We look among 13 crystals of space group Pmm2 that contain silicon for a formation energy of -0.61 eV/atom within 0.09 eV/atom, calculating one candidate after another with PBEsol in VASP. From earlier calculations, the candidates have the following volumes per atom.

| candidate | volume per atom (Å³) |
|---|---|
| Ta3NbSi4 | 15.6 |
| Ti4SiGe3 | 17.1 |
| BaLi4MgSi2 | 20.5 |
| Nb4Zn2Al6AgSi3 | 15.3 |
| ZrNbV2Si4 | 14.8 |
| Ta2SiGe | 16.1 |
| Si3Ge5 | 21.6 |
| Zr2HfSiO8 | 10.5 |
| WSiO4 | 9.8 |
| ZrHfSiGeS2 | 16.7 |
| Si2Ge3Sn3 | 26.3 |
| TaNbSiC | 14.2 |
| SiPbC2 | 15.2 |

Guide: for crystals of space group Pmm2 that contain silicon, earlier results show a higher formation energy mostly where the volume per atom is larger.

For ZrHfSiGeS2, tried first, the formation energy comes out at -1.26 eV/atom. Too low. Next is BaLi4MgSi2, whose volume per atom is larger (20.5 Å³). Result: -0.21 eV/atom. To come down, the search turns to a smaller volume per atom: Ti4SiGe3 (volume per atom 17.1 Å³) yields -0.45 eV/atom. No remaining candidate lies in the required volume per atom window of 16.7 Å³ to 17.1 Å³, which follows from the results and the rule that guided the search. The search therefore stops here, after three runs. Closest was Ti4SiGe3, at -0.45 eV/atom.